The goal is the pressure that brings the mean nearest-neighbour distance of NaCNO (R3m) to 1.4849 Å, with a tolerance of 0.0030 Å. The runs use r2SCAN in VASP 6.6.1. The available runs cover 0, 2.5, 5, 7.5 and 10 GPa and no other settings.

A first run at 0 GPa returns 1.5037 Å. The current result is too high, and pressure usually brings the atoms closer together. The next run therefore uses 2.5 GPa and yields 1.4898 Å. The last step moved in the right direction but not far enough, so the next run goes further, to 5 GPa. It gives 1.4772 Å. The target of 1.4849 Å lies between the results for 2.5 GPa and 5 GPa, which are neighbouring settings, but neither result falls within the tolerance. The closest is 2.5 GPa, with 1.4898 Å. A straight line between the two results reaches the target at about 3.5 GPa.

The following table collects every run from this report in the order of execution.

| pressure (GPa) | mean nearest-neighbour distance (Å) |
|---|---|
| 0 | 1.5037 |
| 2.5 | 1.4898 |
| 5 | 1.4772 |